## Adjusting the biaxial strain in the (100) plane to set the band gap of ZrGeO4 (Pmn2_1)

For ZrGeO4 (Pmn2_1), we searched for the biaxial strain in the (100) plane yielding a band gap of 2.789 eV within 0.030 eV, with each run calculated at the r2SCAN level in VASP. Runs can be carried out only at -1.5, 0, +1.5 and +3 %, with no intermediate settings.

At +3 %, the initial run returns 2.274 eV.

With the first run placed at one end of the range of settings and its result too low, all remaining candidates lie on a single side. Among them, +1.5 % comes next, and it gives 2.426 eV.

A straight line through the last two runs reaches the target at about -2.1 %. The nearest available setting is -1.5 %, which gives 2.797 eV.

Since this is within the tolerance, the search is complete after three runs.